### Finding the biaxial strain in the (001) plane that gives SrCaWMoO8 (I-4) the wanted volume per atom

We look for the biaxial strain in the (001) plane that gives SrCaWMoO8 (I-4) a volume per atom of 14.135 Å³, within 0.020 Å³. Each run is a PET-MAD-S 1.6 calculation in UPET 0.3.1. You can run the calculation at 0, +1, +2 and +3 %, but at no other setting.

We start at 0 %. The result is 13.812 Å³. With +2 % we get 14.137 Å³. We chose this setting because the last value was too low and stretching a crystal usually gives it more volume.

We are close enough to 14.135 Å³ now, so we stop. In total we made two runs. Between the runs, interpolation gives exactly 14.135 Å³ at about +1.99 %.